Which of the sheets that contain silicon comes closest to the target ionisation energy

The question for this part of the work was which of 8 sheets that contain silicon reaches an ionisation energy of 5.951 eV, within 0.090 eV. We answered it with HSE06@PBE calculations in GPAW 26.7.0, one candidate after another. Structural relaxation had already been carried out with PBE+D3(BJ) before these values were calculated. For each of the candidates, the band gap is available from previous calculations, as shown below.

```
candidate	form	band gap (eV)
SiSn3S8	single layer	2.02
SiGe5P6	single layer	2.36
SiP	2 layers	2.11
SiGeP2	single layer	2.39
Hg2SiO4	single layer	4.49
SiGe2P3	2 layers	1.41
SiS2	2 layers	4.28
Si2CO2	single layer	3.95
```

Earlier results for sheets that contain silicon show that those with a larger band gap mostly also have a higher ionisation energy, and this was used to guide the choice of candidates.

A first calculation, for SiP, yielded an ionisation energy of 5.789 eV.

This is too low, so we turned next to a crystal with a larger band gap, namely SiGe5P6, whose band gap is 2.36 eV. It gave 6.003 eV.

That matches the target of 5.951 eV, and the search was complete.